For SrF2 (Pnma), the thickness of a film with (001) faces is sought at which the surface energy comes to 0.74 J/m², within 0.01 J/m². Each run is a calculation with LDA in SIESTA 5.4.2. The set of settings at which calculations were possible is limited to 3.7, 7.4, 11.1 and 14.8 Å.

A first run is made at 7.4 Å, giving 0.85 J/m². The result exceeds the target, but one run alone does not show which way to move. A second run at 14.8 Å gives 0.88 J/m². The last step moved the value away from the target, so the next calculation is made on the other side, at 3.7 Å. It gives 0.74 J/m². The result is therefore within the tolerance, and the search concludes.